To find which of 13 crystals of three elements reaches a mean nearest-neighbour distance of 1.958 Å, to within 0.030 Å, the candidates go through SevenNet-0 calculations in SevenNet one at a time. What is known in advance is the mean atomic mass of each candidate, given in the following table.

| candidate | structure | mean atomic mass (u) |
|---|---|---|
| TaCu3S4 | P-43m | 62.5 |
| Hf2PC | P-3m1 | 100.0 |
| Au5PdSn6 | P-3m1 | 150.3 |
| Ti6AlSn | P-3m1 | 54.1 |
| HfVIr6 | Fm-3m | 172.8 |
| TiGeO3 | cubic perovskite | 33.7 |
| NbMo2N3 | P-6 | 54.5 |
| In2SeS | Pmn2_1 | 85.2 |
| ScAuO2 | R-3m | 68.5 |
| MgGeAs2 | I-42d | 61.7 |
| Ca2SiO4 | I4/mmm | 24.6 |
| NbSbO4 | I-4m2 | 46.4 |
| Y3NbO7 | Cmcm | 42.9 |

Within crystals of three elements, earlier results link a higher mean atomic mass to a larger mean nearest-neighbour distance in most cases. That link steers the choice.

The search starts with TaCu3S4, whose mean nearest-neighbour distance turns out to be 2.339 Å. The value is above the target, so the next choice is Ca2SiO4, with a lower mean atomic mass of 24.6 u, and it gives 1.951 Å. That is close enough to the target to end the search, after two runs, with this crystal.